Search among crystals of space group P3m1 for a given maximum zone-centre phonon frequency without LO shift

Target: a maximum zone-centre phonon frequency without LO shift of 766.5 cm⁻¹ ± 20.0 cm⁻¹. Candidates: 14 crystals of space group P3m1. Method: PET-OMAD-S, UPET, one candidate per run.

The table below lists the mean nearest-neighbour distance of each candidate, taken from earlier calculations.

```
candidate   mean nearest-neighbour distance (Å)
ZrW2N3                                     1.98
HfTiNbN3                                   2.16
Bi8Se3S                                    2.99
GaInBSb3                                   2.49
ZnBeCdTe3                                  2.56
NbVC                                       2.08
GaIn4B3N8                                  1.79
Ga3InB2Sb6                                 2.48
ZrTa2MoC2                                  2.17
Hf3Nb3C4                                   2.19
ScInPN                                     2.25
ScAl2InN4                                  1.96
ScAlP2                                     2.41
SiGePbC                                    2.21
```

Earlier work on crystals of space group P3m1 shows that a larger mean nearest-neighbour distance is mostly found together with a lower maximum zone-centre phonon frequency without LO shift, and this is used to direct the search.

The calculation of ZnBeCdTe3, as first candidate, yields 466.7 cm⁻¹. Below target. Next: HfTiNbN3, smaller mean nearest-neighbour distance (2.16 Å). Result: 568.4 cm⁻¹. The result falls short of the target. The next candidate therefore has a smaller mean nearest-neighbour distance: ScAl2InN4 (1.96 Å), which gives 767.7 cm⁻¹. This crystal meets the target of 766.5 cm⁻¹, which concludes the search after three runs.